Finding the pressure at which Mg2Ni (P6_222) reaches a target lattice parameter a

For Mg2Ni (P6_222), which pressure brings the lattice parameter a to 4.98 Å? We accept a result within 0.02 Å. Calculations are done with PBE, using VASP. Only 0, 5, 10, 15 and 20 GPa can be used as settings.

First run: 0 GPa. Result: 5.20 Å.

The value so far is too high. Since pressure usually shortens the lattice parameters, the next setting is 10 GPa. It gives 4.99 Å.

Result: 10 GPa, with 4.99 Å. That meets the target. Runs used: two runs.